Question: at which strain along [001] under uniaxial stress does the volume per atom of TaAl2Ni (I-4m2) reach 14.662 Å³, within 0.010 Å³? Calculations with MACE-MPA-0 in MACE 0.3.16 are used to answer it. For this search, runs are limited to -4.5, -3, -1.5 and 0 %.

Run 1 is made at -4.5 %. Result: 14.510 Å³.

With the result too low, the search turns to the side indicated by physics: stretching a crystal usually gives it more volume. Accordingly, -3 % is run next and returns 14.585 Å³.

A straight line through the two latest results gives about -1.5 %. The nearest setting that can be used is -1.5 %. It gives 14.667 Å³.

That lies within the tolerance, so no further run is needed. Total: three runs.

For reference, the runs described above are listed below in order of execution.

| strain (%) | volume per atom (Å³) |
|---|---|
| -4.5 | 14.510 |
| -3 | 14.585 |
| -1.5 | 14.667 |